### Target transverse speed of sound: a search through crystals that contain arsenic

Goal: among 15 crystals that contain arsenic, a crystal with a transverse speed of sound of 4.113 km/s (within 0.070 km/s). Each candidate was run singly with PET-MAD-S 1.6+D3(BJ) in UPET.

Earlier calculations had given the volume per atom for every candidate. These values are listed below.

| candidate | structure | volume per atom (Å³) |
|---|---|---|
| Al2InAsP2 | P3m1 | 22.67 |
| AlGaIn2As4 | Pmm2 | 25.14 |
| RuAsP | Pmn2_1 | 15.48 |
| Li2Zn2AsP | P-4m2 | 15.89 |
| Ga3CuAsPTe2 | I2_12_12_1 | 23.90 |
| Cs3Rb2Ca2As3 | Imm2 | 37.24 |
| In3AsP2 | Cm | 26.22 |
| Ta2Nb4AsP5 | Imm2 | 15.88 |
| In6Sb2As3P | Pmm2 | 29.52 |
| In6As5P | P3m1 | 27.54 |
| K4Ag2BiAs | Amm2 | 31.60 |
| In3As2P | I-4m2 | 27.09 |
| AlIn4As5 | R3m | 26.85 |
| Ga6Cu2AsP3Te4 | Fmm2 | 23.54 |
| In3AsP2 | Imm2 | 26.21 |

Guide for the choice: in earlier results for crystals that contain arsenic, those with a larger volume per atom mostly had a lower transverse speed of sound. A first calculation on In3As2P gave a transverse speed of sound of 2.181 km/s. The last result was below the target. Next was RuAsP, chosen for its smaller volume per atom of 15.48 Å³, and it gave 4.093 km/s. The value fell within the tolerance, so the search ended with this crystal.